For GeS2 (I-42d), the biaxial strain in the (100) plane is varied until the mean nearest-neighbour distance reaches 2.226 Å within 0.001 Å. All runs use HSE06 in the unnamed code. The set of permitted settings is limited to -1, 0, +1 and +2 %.

The first run, at +2 %, gives 2.231 Å.

The result is too high, and because stretching a crystal usually moves its atoms apart, the search moves to 0 %. This run gives 2.226 Å.

This value is close enough to the target, and the search stops here.